## Search among crystals that contain indium for a target effective hole mass

The question was which of 13 crystals that contain indium had an effective hole mass of 1.850 mₑ, within 0.008 mₑ. It was answered by r2SCAN+D3(BJ) calculations in VASP, one candidate after another. All crystal structures came from an earlier relaxation with r2SCAN. Values of the band gap were available from earlier calculations for all candidates. They are collected in the table below.

| candidate | structure | band gap (eV) |
|---|---|---|
| Al2GaIn3As6 | Pm | 0.721 |
| AlGaInAs3 | Pm | 0.882 |
| AlIn2As3 | Pm | 0.756 |
| MgZnGa2In2O8 | Pm | 2.160 |
| Al2Ga3InAs6 | Pm | 1.034 |
| AlGaIn4As6 | Cm | 0.455 |
| AlGaInSbAs2 | C2 | 0.520 |
| In6AsP5 | C222 | 0.865 |
| Ga3In2As4P | R3m | 0.386 |
| In3As2P | Pmm2 | 0.351 |
| In3SbP2 | I-4m2 | 0.296 |
| InI | Cmcm | 1.524 |
| AlIn5P6 | Cm | 1.390 |

Among crystals that contain indium, a larger band gap mostly went with a larger effective hole mass in earlier results, and the search made use of this.

The first candidate was Al2Ga3InAs6, with an effective hole mass of 0.163 mₑ. This was too low, so a crystal with a larger band gap came next: MgZnGa2In2O8, with a band gap of 2.160 eV. It gave 1.850 mₑ. This crystal met the target of 1.850 mₑ and was therefore the one sought.